Here we have 9 films that contain gallium, and we want the one whose ionisation energy is 5.321 eV, give or take 0.050 eV. The ionisation energy of each candidate gets calculated with PBEsol in ABINIT 10.8.3, one after the other.

So we start from what earlier calculations give for the band gap of each candidate:

```
candidate	crystal structure	film	band gap (eV)
GaInP2(11-20)	R3m	8.0 Å	1.25
Al3GaP4(010)	Cm	9.6 Å	1.67
GaAlN2(11-20)	P3m1	6.3 Å	2.28
AlGaO3(100)	C2/m	17.7 Å	3.21
Ga5As2P3(11-20)	R3m	5.9 Å	0.24
ScGaO3(100)	C2/m	12.5 Å	3.56
AlGa5P6(010)	Cm	11.5 Å	1.00
GaInSb2(11-20)	P3m1	8.9 Å	0.91
Al4GaAsP4(010)	Cm	5.8 Å	0.34
```

Going by earlier results for films that contain gallium, those whose band gap is larger mostly have an ionisation energy that is higher. That steers the next pick.

The first candidate is GaAlN2(11-20), and it gives 5.916 eV. That is too high, so a crystal with a smaller band gap comes next: GaInP2(11-20), with a band gap of 1.25 eV. It gives 5.317 eV. This is the crystal that meets 5.321 eV, and we stop.